I tried to determine the biaxial strain in the (100) plane at which ZrHf2Te2Se4 (C2/m) reaches a density of 6.908 g/cm³, allowing a deviation of 0.020 g/cm³. All runs were done with PBE+D3(BJ) in VASP. Runs were possible only at 0, +1.5, +3 and +4.5 %, so I had to choose from these values.

The first calculation was at 0 %, and the result was 7.238 g/cm³.

Because stretching a crystal usually lowers its density, and my value was too high, I tried +3 % next and obtained 6.908 g/cm³.

The result is within the tolerance, which ended the search after two runs.